Finding the share of Ga replaced by Al at which GaInSb2 (C222) reached a chosen volume per atom

Using PET-OMAD-S in UPET, we searched for the share of Ga replaced by Al at which the volume per atom of GaInSb2 (C222) came to 31.713 Å³, within 0.010 Å³. For this question, the available settings were 0, 33.3, 66.7 and 100 %, and each run used one of these values.

A first run was made at 33.3 %. It gave 31.583 Å³. The value was below the target. Since one run could not show the direction, a second run was made at 100 %, which gave 31.720 Å³. This met the target of 31.713 Å³ within the tolerance, so the search was complete. Interpolating between the runs, exactly 31.713 Å³ would have been reached at about 96.6 %.